Which of the crystals of space group P4/mmm reaches the wanted elastic constant C33

We searched 9 crystals of space group P4/mmm for one with an elastic constant C33 of 152.5 GPa, to within 10.0 GPa. Candidates were calculated one after the other with PET-MAD-S 1.6 in UPET. Earlier calculations give the volume per atom of every candidate. These values are collected in the table below.

| candidate | volume per atom (Å³) |
|---|---|
| Sr6SiSN2 | 26.3 |
| Al2PtRu | 13.7 |
| Ag2BrF | 19.8 |
| Cs2HBr | 34.8 |
| TiAl2W | 15.6 |
| RhW | 14.6 |
| CsCd4AsN2 | 22.4 |
| VGaPb2O6 | 11.7 |
| HfMoC2 | 11.2 |

For crystals of space group P4/mmm, earlier results indicate that the elastic constant C33 is mostly lower where the volume per atom is larger. The choice of candidates follows this trend.

The first candidate is VGaPb2O6, whose elastic constant C33 comes out as 245.9 GPa. This is above the target, so we turned to TiAl2W, whose volume per atom of 15.6 Å³ is larger. Its result is 205.4 GPa. From the last two results, a straight line suggests a volume per atom of about 20.7 Å³. The nearest candidate still available is Ag2BrF, with 19.8 Å³, and its result is 111.8 GPa. The search did not yield a suitable crystal for the target of 152.5 GPa. Based on the values obtained and the rule used to choose candidates, such a crystal should have a volume per atom between 15.6 Å³ and 19.8 Å³. There is no untried candidate in this range. The nearest value was that of Ag2BrF, 111.8 GPa.